Among 12 films with (111) faces, we look for an ionisation energy of 8.481 eV, within 0.200 eV. Calculations with r2SCAN in GPAW handle one candidate at a time.

Earlier calculations already give the band gap of each candidate. The table below lists them.

\begin{tabular}{lrrr}
\hline
candidate & crystal structure & film & band gap (eV) \\
\hline
Mg3P2(111) & Pn-3m & 3.5 Å & 1.744 \\
Mg2Si(111) & antifluorite & 11.0 Å & 0.816 \\
Cu2O(111) & Pn-3m & 12.1 Å & 0.663 \\
Cs2PtI6(111) & Fm-3m & 19.5 Å & 0.874 \\
CaF2(111) & fluorite & 15.7 Å & 7.617 \\
Rb2PtI6(111) & Fm-3m & 6.4 Å & 1.140 \\
K2PtBr6(111) & Fm-3m & 11.5 Å & 1.553 \\
SrF2(111) & fluorite & 6.6 Å & 7.153 \\
K2Te(111) & antifluorite & 9.5 Å & 2.569 \\
Cs2SnCl6(111) & Fm-3m & 12.4 Å & 3.370 \\
Na2PtH6(111) & Fm-3m & 12.5 Å & 4.188 \\
Sn(111) & diamond & 3.8 Å, H-capped & 0.888 \\
\hline
\end{tabular}

For films with (111) faces, the band gap and the ionisation energy tend to rise together. Earlier results show that a larger band gap mostly means a higher ionisation energy. The search follows that hint.

The search opens with Cs2PtI6(111). Its ionisation energy is 5.641 eV.

That is too low, so the next candidate should have a larger band gap. The choice is Na2PtH6(111), whose band gap is 4.188 eV. It gives 6.030 eV.

The result is too low. The next pick is CaF2(111), with a larger band gap of 7.617 eV. It returns 8.492 eV.

This crystal is the one the search was looking for.